Selection from crystals that contain aluminium by maximum zone-centre phonon frequency without LO shift

The aim is to identify, among 10 crystals that contain aluminium, one with a maximum zone-centre phonon frequency without LO shift of 576.7 cm⁻¹ (within 20.0 cm⁻¹), calculating candidates one after another with MACE-MPA-0 in MACE.

Each candidate's mean nearest-neighbour distance has been obtained in earlier calculations. The values are summarised in the following table.

```
candidate	structure	mean nearest-neighbour distance (Å)
MgHfAl2O6	R32	1.92
Zr3Al2MoN2	P3m1	2.38
AlCoNiCu	F-43m	2.47
AlBi3O6	R3	2.08
Y2ScAlO6	R-3	2.01
TiAlWC	R3m	2.27
Al8CoNi4Pt	P2/m	2.43
Al3Ga2Sb2As3	R3m	2.52
AlGaIn2O4	P-6m2	2.08
AlGa2BN4	Pm	1.75
```

Earlier results for crystals that contain aluminium show that those with a larger mean nearest-neighbour distance mostly have a lower maximum zone-centre phonon frequency without LO shift. This trend guided the choice of candidates.

For AlCoNiCu, the first candidate, the result is 297.7 cm⁻¹. Since the value falls short, a candidate with a smaller mean nearest-neighbour distance comes next. That is AlBi3O6 (2.08 Å), which gives 586.2 cm⁻¹. Because this result lies within the tolerance, this crystal is the one sought, identified after two runs.